# Choice of a crystal with a prescribed band gap from crystals of space group P4/nmm that contain oxygen

I searched 13 crystals of space group P4/nmm that contain oxygen for a band gap of 1.4 eV within 0.3 eV. The band gap of each candidate was computed individually with HSE06 in VASP. I took the structures from an earlier relaxation with PBEsol.

Below, each candidate is listed with its mean atomic mass, which is already known.

```
candidate,mean atomic mass (u)
Na2ScH4ClO4,16.2
RbAgO,69.8
CeBiS2O,85.8
CuBiSeO,91.9
LaOF,58.0
TaVO5,44.6
NaAgO,49.0
Na2GaH4ClO4,18.3
Na2BH4ClO4,13.4
RbNaO,41.5
Na2AlH4ClO4,14.7
PtSO,81.0
Na2InH4ClO4,22.0
```

For crystals of space group P4/nmm that contain oxygen, earlier results indicate that the band gap is mostly smaller where the mean atomic mass is higher. I chose the candidates accordingly. I began with Na2AlH4ClO4, which gave 6.4 eV. This is too high, so I turned to a crystal with a higher mean atomic mass: RbAgO, whose mean atomic mass is 69.8 u. It gave 1.6 eV. That places the crystal within the tolerance, and the search among the candidates ended there.